It is to be determined at which share of Zn replaced by Ga the distance to the site's neighbours of ZnSiAs2 (R3m) is 2.454 Å, with a tolerance of 0.002 Å. r2SCAN calculations in the unnamed plane-wave code are used for this. Calculations can be carried out only at the following settings: 0, 7.69, 14.29 and 25 %.

A first run was made at 14.29 %, giving 2.434 Å.

The result is too low. Since one run does not show which way to go, a second run was made at 0 %, giving 2.410 Å.

A straight line through the last two runs reaches the target at about 26.2 %. The nearest available setting, 25 %, was run next and gave 2.454 Å.

The value is accepted, since it falls within the tolerance of the target. The search ends after three runs.